Using PET-OMAD-S in UPET, we search for the share of Li replaced by Na that gives Li2Se (antifluorite) a bulk modulus of 29.67 GPa, within 0.50 GPa. Only the settings 0, 12.5, 50, 87.5 and 100 % were available for the calculations.

At 87.5 %, the first calculation gives 25.53 GPa. This is too low, but a single point does not show the direction, so we make a second run at 100 %. The result is 23.30 GPa.

Going by a straight line through the last two runs, the target lies at about 64 %. So the next run is at 50 %, the nearest possible setting, which gives 29.62 GPa. With this result inside the tolerance, we can stop the search.

All of the runs described above are gathered in the table that follows, in the order they were made.

```
share replaced (%)  bulk modulus (GPa)
87.5                             25.53
100                              23.30
50                               29.62
```